We seek, among 10 crystals that contain germanium, a crystal whose formation energy is -2.0019 eV/atom, to within 0.0900 eV/atom. Candidates are calculated one after another with HSE06 in VASP 6.6.1. The table below lists the mean nearest-neighbour distance of each candidate, as known from earlier calculations.

| candidate | structure | mean nearest-neighbour distance (Å) |
|---|---|---|
| Ga2GeS | I-42d | 2.43 |
| ZnCu2GeSe4 | I-4 | 2.41 |
| Cd2Ag4GeSnS8 | Pm | 2.40 |
| Mg2GeSnO6 | C2/m | 1.97 |
| Hf2SiGeO8 | I-4m2 | 1.75 |
| MgGeN2 | I-42d | 1.92 |
| MgGeAs2 | I-42d | 2.48 |
| ZnBeGeSnP4 | I-4 | 2.28 |
| Li8GeSnO8 | Amm2 | 1.88 |
| ZrGeO4 | I4_1/a | 1.83 |

In earlier results for crystals that contain germanium, the mean nearest-neighbour distance and the formation energy mostly rise together, so a larger mean nearest-neighbour distance points to a higher formation energy. This rule informs the choice.

A first calculation for MgGeAs2 gives a formation energy of -0.3590 eV/atom.

Since the value is too high, the next candidate should have a smaller mean nearest-neighbour distance. For Mg2GeSnO6 (1.97 Å), the result is -2.0568 eV/atom.

The tolerance is satisfied. The search ends with this crystal.